Target: a minimum direct gap of 8.577 eV, tolerance 0.400 eV, among 9 crystals of two elements. The calculations use evGW0@PBEsol in VASP 6.6.1 and treat one candidate at a time. All structures were relaxed with HSE06+D3 before these calculations. The mean atomic mass of each candidate, known beforehand, appears below.

| candidate | mean atomic mass (u) |
|---|---|
| MgCl2 (R-3m) | 31.74 |
| CO2 (Pa-3) | 14.67 |
| HgF (I4/mmm) | 109.79 |
| InSe (P6_3/mmc) | 96.90 |
| InBr3 (C2/m) | 88.63 |
| N2O (Pnma) | 14.67 |
| HfS2 (CdI2 type) | 80.87 |
| SbS2 (C2/m) | 61.96 |
| CO2 (rutile) | 14.67 |

Among crystals of two elements, earlier results show that a higher mean atomic mass mostly goes with a smaller minimum direct gap. This guides the choice.

The first candidate is HfS2, with a minimum direct gap of 3.140 eV.

That is too low, so the next candidate has a lower mean atomic mass: MgCl2, at 31.74 u. It gives 8.362 eV.

That is within the tolerance, so this crystal is the one sought. The search stops here.